For In2O3 (C2/m), we look for the share of In replaced by Al at which the band gap comes to 7.238 eV within 0.200 eV. All runs use PBE0@PBE and are done in GPAW 26.7.0. The geometries used here come from an earlier relaxation with r2SCAN. Runs can be done at 0, 25, 50, 75 and 100 %, but not at any setting in between or beyond.

The first run, at 50 %, gives 5.007 eV. Since the result is too low and the direction is not yet known, we make a second run at 25 %. The result is 3.340 eV. A straight line through the last two runs reaches the target at about 83 %. The nearest available setting is 75 %, which gives 5.785 eV. That moved in the right direction without getting there, so we go on to 100 % and get 7.312 eV. That falls close enough to 7.238 eV, and the search is done.